**Identification of a crystal with a prescribed band gap among crystals of space group P2_1/c**

Which of 10 crystals of space group P2_1/c has a band gap of 3.15 eV, within 0.20 eV, is examined here with PBEsol in SIESTA 5.4.2, the band gap being calculated for one candidate at a time. The geometries used here had been obtained beforehand by relaxation with r2SCAN.

Known values of the mean atomic mass for the candidates are collected in the following table.

<table>
<tr><th>candidate</th><th>mean atomic mass (u)</th></tr>
<tr><td>Ca3WO6</td><td>40.01</td></tr>
<tr><td>HfGeO4</td><td>52.52</td></tr>
<tr><td>TaAsO</td><td>90.62</td></tr>
<tr><td>TaPO</td><td>75.97</td></tr>
<tr><td>BaZrAl2O6</td><td>37.85</td></tr>
<tr><td>BaSnS2</td><td>80.04</td></tr>
<tr><td>LaYAl2O6</td><td>37.78</td></tr>
<tr><td>NaSb</td><td>72.38</td></tr>
<tr><td>TaNO</td><td>70.32</td></tr>
<tr><td>HfO2</td><td>70.16</td></tr>
</table>

For crystals of space group P2_1/c, it is known from earlier results that the band gap is mostly smaller where the mean atomic mass is higher. This relation served as a guide in the search.

The search is begun with BaSnS2, giving 1.63 eV. To raise the result, a crystal with a lower mean atomic mass is selected: HfGeO4 (52.52 u). Its calculation yields 2.48 eV. This result is too low, so a crystal with a lower mean atomic mass is taken next: Ca3WO6, with a mean atomic mass of 40.01 u. It gives 3.08 eV. This crystal meets the target within the tolerance and is thus the one being looked for.